For HfO2 (P2_1/c), which biaxial strain in the (001) plane gives an in-plane stress of -9.088 GPa within 1.000 GPa? Calculations with PET-OMat-S in UPET answer this. The run grid is fixed at -3, -1.5, +1.5 and +3 %. Points between these settings cannot be run.

At -3 %, the first calculation gives -12.706 GPa.

Current result: too low. From physics, more stretching needs more tensile stress. So the search moves to -1.5 %. Result: -6.277 GPa.

The search ends without a match. -3 % and -1.5 % are neighbours, and their results bracket -9.088 GPa. Both miss the tolerance. The closest is -1.5 % at -6.277 GPa. Linear interpolation puts the target near -2.2 %.